We look for the biaxial strain in its plane that gives GaSe (single layer) a maximum zone-centre phonon frequency without LO shift of 286 cm⁻¹, within 1 cm⁻¹, using MACE-MPA-0+D3(BJ) calculations in MACE 0.3.16. The available runs cover -1.2, 0, +1.2 and +2.4 % and nothing in between.

Starting from 0 %, the calculation gives 289 cm⁻¹. That is too high, and a single run does not show which way to go, so a second run follows at +2.4 %. It gives 279 cm⁻¹. The last two results, joined by a straight line, suggest about +0.7 %. At +1.2 %, the nearest setting on offer, the value is 284 cm⁻¹. Between 0 % and +1.2 %, neighbours among the available settings, the results bracket the target of 286 cm⁻¹ without either landing inside the tolerance. +1.2 % comes closest, at 284 cm⁻¹. Linear interpolation places the target at about +0.7 %.

The table below lists every run described above, in the order in which it was made.

\begin{tabular}{lr}
\hline
strain (\%) & max. phonon at Γ, no LO shift (cm⁻¹) \\
\hline
0 & 289 \\
2.4 & 279 \\
1.2 & 284 \\
\hline
\end{tabular}